Task: find the share of Br replaced by I at which the volume per atom of LiBr (rock salt) reaches 20.308 Å³, within 0.300 Å³. Calculations with r2SCAN in VASP answer this. At 0, 25, 50, 75 and 100 % a run is possible, and at no other setting.

The first run, at 75 %, gives 25.415 Å³.

Above target. A second run at 50 % is needed to see the direction, and it gives 23.853 Å³.

That step moved toward the target, not far enough. A run at 25 % yields 22.195 Å³.

Going the same way, the search continues at 0 %. Result: 20.182 Å³.

That meets the target: 0 %, with 20.182 Å³, after four runs.

For exactly 20.308 Å³, interpolation between runs gives about 1.6 %.

For reference, the runs in the order they were carried out:

```
share replaced (%)  volume per atom (Å³)
75                                25.415
50                                23.853
25                                22.195
0                                 20.182
```